**Setting the band gap of GeSn3O8 (I-42m) through adjustment of the pressure**

This section determines, by PBE0 calculations in the unnamed code, the pressure that brings the band gap of GeSn3O8 (I-42m) to 3.852 eV with a tolerance of 0.040 eV. The geometries used here are not relaxed with the same method as the properties. They come from an earlier relaxation with PBEsol. Only the settings 0, 5, 10 and 15 GPa are available for these runs.

Starting at 0 GPa yields 3.327 eV.

Next is 5 GPa, which gives 3.584 eV. It was chosen because the first run, at an extreme of the range, gave a value below the target, so only one side of the range was left to search.

On a linear estimate from the two most recent runs, the target lies near 10.2 GPa. A run at 10 GPa, the nearest available setting, gives 3.825 eV.

The target is reached to within tolerance, and the search ends.